This entry records a search over biaxial strain in the (0001) plane for GeSnTeS (R3m). The target is a maximum zone-centre phonon frequency without LO shift of 206.75 cm⁻¹, within 0.60 cm⁻¹, and each run is a PBEsol calculation in VASP. The available runs cover -3.6, -2.4, -1.2 and 0 % and nothing in between.

I start at 0 % and get 194.19 cm⁻¹. My first run used a setting at one end of the available range, and the value came out too low. That left only the settings on one side. I ran -1.2 % next, and it gave 199.64 cm⁻¹. Drawing a straight line through the last two results puts the target at about -2.8 %. At -2.4 %, the nearest setting I can use, the result is 205.12 cm⁻¹. The value moved toward the target but not enough, so I try -3.6 %, further along. It gives 206.90 cm⁻¹. With 206.90 cm⁻¹ at -3.6 %, the target is met after four runs. Between the runs, the interpolated setting for exactly 206.75 cm⁻¹ is about -3.50 %.

Below is the full set of runs mentioned above, from first to last.

| strain (%) | max. phonon at Γ, no LO shift (cm⁻¹) |
|---|---|
| 0 | 194.19 |
| -1.2 | 199.64 |
| -2.4 | 205.12 |
| -3.6 | 206.90 |